Which of 12 crystals that contain indium has a minimum direct gap of 2.93 eV, within 0.10 eV? The minimum direct gap is calculated with r2SCANh in the unnamed plane-wave code, one candidate at a time. Relaxation of the crystal structures was done first, with PBE. Known values of the mean atomic mass for all candidates:

| candidate | structure | mean atomic mass (u) |
|---|---|---|
| AlInCu2Se4 | P-3m1 | 73.1 |
| AlInCu2S4 | P-3m1 | 49.6 |
| AlGaIn2O6 | R3 | 42.2 |
| AlIn3Sb2P2 | Amm2 | 84.6 |
| GaIn2BiO6 | R3 | 60.4 |
| GaInCu2O4 | P-3m1 | 47.0 |
| YGaIn2O6 | R3 | 48.4 |
| ScInN2 | C2 | 46.9 |
| GaInAs2 | P-4m2 | 83.6 |
| ScInN2 | R-3m | 46.9 |
| GaInAs2 | R3m | 83.6 |
| AlInCu2O4 | P-3m1 | 41.6 |

Earlier results for crystals that contain indium show that those with a higher mean atomic mass mostly have a smaller minimum direct gap. This guides the choice among the candidates.

The search starts with GaInAs2 (R3m), which gives 0.31 eV.

Since the value lies below the target, ScInN2 (C2) is chosen next for its lower mean atomic mass of 46.9 u. It yields 2.87 eV.

This is the crystal that was looked for, and the search stops here.